Goal: a density of 4.84 g/cm³ for PbCO4 (I4_1md), within 0.01 g/cm³, by adjusting the strain along [001] under uniaxial stress. All runs use PBE in VASP. The workflow only runs at a fixed set of settings, so I can choose among -1.5, 0, +1.5 and +3 % and no other values.

The run at 0 % comes first and gives 4.81 g/cm³. So far the result has been too low. Stretching a crystal usually lowers its density, which is why I chose −1.5 % for the next run. The result was 4.84 g/cm³. The value is within the tolerance, which completes the search in two runs.